Finding a crystal with a chosen substitution energy among zinc-doped crystals

Which of these 12 zinc-doped crystals has a substitution energy of 4.475 eV, within 0.200 eV? I calculate the substitution energy one candidate at a time, with r2SCAN in the unnamed plane-wave code. Earlier calculations give the distance to the site's neighbours of each candidate:

\begin{tabular}{lrrr}
\hline
candidate & crystal structure & defect & mean distance to neighbours (Å) \\
\hline
SiO2 & P4\_12\_12 & Zn-doped, cell of 24 atoms & 1.8737 \\
BaIn9Ir2 & P6/mmm & Zn-doped, cell of 24 atoms & 3.0368 \\
MnAl2Si & P6\_3/mmc & Zn-doped, cell of 32 atoms & 2.6494 \\
Ga4In2Sb3P3 & Pmm2 & Zn-doped, cell of 24 atoms & 2.5769 \\
SiC & P3m1 & Zn-doped, cell of 40 atoms & 2.0441 \\
Nb2GaC & P6\_3/mmc & Zn-doped, cell of 32 atoms & 2.9868 \\
AlAg6Bi & Pmm2 & Zn-doped, cell of 32 atoms & 2.9230 \\
LiMg7 & P-6m2 & Zn-doped, +0.5\% biaxial strain in the (0001) plane, cell of 24 atoms & 3.1033 \\
NiIr2RuSi8 & Cmmm & Zn-doped, cell of 24 atoms & 2.5114 \\
Sc2GaInO6 & R3 & Zn-doped, cell of 40 atoms & 2.0889 \\
WSi2 & I4/mmm & Zn-doped, cell of 27 atoms & 2.6566 \\
ThIr & Cmcm & Zn-doped, cell of 24 atoms & 3.0614 \\
\hline
\end{tabular}

Among zinc-doped crystals, a larger distance to the site's neighbours has mostly gone with a lower substitution energy in earlier results. This guides my choice. First candidate: Zn-doped Sc2GaInO6. Result: 3.217 eV. Below target. The next choice is Zn-doped SiO2, with a smaller distance to the site's neighbours of 1.8737 Å, giving 9.654 eV. A straight line through the last two results puts the target at a distance to the site's neighbours of about 2.0468 Å. Of those left, Zn-doped SiC comes nearest, at 2.0441 Å. It gives 4.385 eV. So this is the one, and I stop here.